**Finding the pressure that gives HfPdSi (Pnma) a desired maximum zone-centre phonon frequency without LO shift**

Calculations with PBE in the unnamed code are used to determine the pressure at which HfPdSi (Pnma) reaches a maximum zone-centre phonon frequency without LO shift of 394 cm⁻¹, allowing a deviation of 2 cm⁻¹. Calculations are available only at 0, 5, 10 and 15 GPa, so the answer can be given only in terms of these settings.

Starting at 0 GPa, the first run returns 349 cm⁻¹. With the first run at one end of the range producing a value that was too low, only settings lying on one side were left to examine. Of these, 5 GPa came next, and the result was 366 cm⁻¹. The last two runs, joined by a straight line, suggest that the target lies at about 13.2 GPa. The next run therefore uses 15 GPa, the nearest setting available, and gives 395 cm⁻¹. With this value inside the tolerance, the search is complete, having taken three runs in total.